We look for the pressure at which TiAl (P4/mmm) has a density of 3.93 g/cm³, within 0.03 g/cm³, using r2SCAN in the unnamed plane-wave code. Keep in mind that runs can be done only at 0, 2.1, 9 and 22.5 GPa.

The search begins with a run at 0 GPa, which gives 3.87 g/cm³. The current result is too low. We know that pressure raises the density, so we move to 2.1 GPa, and the value there is 3.94 g/cm³. This meets the target of 3.93 g/cm³ within the tolerance, so no further runs are needed. In total the search took two runs.